**Matching a target lattice parameter a across crystals with the spinel structure**

Which of 13 crystals with the spinel structure has a lattice parameter a of 10.7292 Å, within 0.1000 Å? We calculate the lattice parameter a one candidate at a time with PET-OMat-S in UPET. For each candidate we already know the mean atomic mass, as listed below.

```
candidate,mean atomic mass (u)
LiCo2O4,27
K2WO4,47
Cu2SiO4,31
Mn2ZnS4,43
Mn2ZnSe4,70
LiTi2S4,33
V2CuS4,42
ZnIn2S4,60
CuRh2S4,57
In2NiO4,50
Cr2CuO4,33
FeAl2O4,25
Mn2ZnTe4,98
```

The choice of candidates follows earlier results for crystals with the spinel structure, in which those with a higher mean atomic mass mostly show a larger lattice parameter a.

We begin with Cr2CuO4 and obtain a lattice parameter a of 8.4523 Å.

The value falls short, and Mn2ZnSe4 (mean atomic mass 70 u, which is higher) comes next, giving 10.6927 Å.

That makes this crystal the one we want, and we stop here.